Screening of crystals that contain gallium for a target effective electron mass

The question addressed is which of 14 crystals that contain gallium has an effective electron mass of 0.078 mₑ, within 0.010 mₑ. The effective electron mass is calculated one candidate at a time with PBE+D3(BJ) in GPAW.

The band gap of each candidate, as known from earlier calculations, is listed in the following table.

```
candidate       structure  band gap (eV)
Ga8TeSe7             P3m1            0.6
Al3Ga5Te8            P3m1            0.3
GaN              wurtzite            1.7
Ga4SeS3             P-6m2            1.3
AlGa2In3Se4S2          Cm            0.7
GaAgBr4              C2/m            1.0
Ga6TeSe5               Cm            0.7
Al3Ga5Se6S2          P3m1            1.0
AlGaS3             Pmn2_1            1.4
GaIn3Se4           P2_1/m            0.4
GaAs             wurtzite            0.4
AlGa2In5Te3Se5         Pm            0.3
Ga4TeSe3               Cm            0.6
Al2Ga9InSe12         P31m            1.0
```

Among crystals that contain gallium, a larger band gap has mostly been found together with a larger effective electron mass in earlier results. The choice of the next candidate is guided by this.

1. A first calculation was made for GaN, giving 0.151 mₑ.
2. The last result lies above the target, which points to a crystal with a smaller band gap. AlGaS3, at 1.4 eV, produces 0.313 mₑ.
3. With AlGaS3, the result moved in the wrong direction, contrary to the rule of thumb. The band gap alone is evidently not decisive, and the search was carried on. Since the result was too high, AlGa2In3Se4S2 was chosen next for its smaller band gap of 0.7 eV. A value of 0.134 mₑ was obtained.
4. That is too high, so the next candidate should have a smaller band gap: Ga8TeSe7, with a band gap of 0.6 eV. It gives 0.099 mₑ.
5. Since the result was too high, GaIn3Se4 was chosen next for its smaller band gap of 0.4 eV. A value of 0.078 mₑ was obtained.

The target of 0.078 mₑ is met by this crystal, so the search is ended here.